A crystal with a mean nearest-neighbour distance of 2.43 Å, to within 0.02 Å, is to be found among 12 crystals that contain phosphorus. Each candidate is calculated in turn with BEEF-vdW in VASP.

The following table gives the known mean atomic mass of each candidate.

```
candidate       structure  mean atomic mass (u)
MgCdSn2P4             I-4                  62.3
AlIn4P5               R3m                  64.1
Hg2GeSnAs2P2           C2                 100.5
BSbAsP                R3m                  59.6
Al2CuPSe2           I-4m2                  51.1
Al4Cu2AsPSe4         C222                  54.7
P2SeO2             I4/mmm                  34.6
Ga3InP4             Pm-3m                  56.0
InP             rock salt                  72.9
MoP2                 C2/m                  52.6
GaP           zinc blende                  50.3
Hg2GeSnP4             I-4                  89.6
```

In the earlier results for crystals that contain phosphorus, the mean nearest-neighbour distance was mostly larger for crystals whose mean atomic mass is higher. This trend guided the order in which candidates were examined. For the first candidate, MgCdSn2P4, a value of 2.56 Å is found. Since the value is too high, a candidate with a lower mean atomic mass is chosen. GaP (50.3 u) gives 2.39 Å. The straight line through the two latest results indicates a mean atomic mass of about 53.1 u. Among those left, MoP2, at 52.6 u, is nearest. It yields 2.40 Å. The last value lies below the target. Moving to a higher mean atomic mass, Ga3InP4 (56.0 u) is calculated, and 2.64 Å is obtained. The last value lies above the target. Moving to a lower mean atomic mass, Al4Cu2AsPSe4 (54.7 u) is calculated, and 2.43 Å is obtained. The target of 2.43 Å is matched within the tolerance by this crystal, and the search was closed after five runs.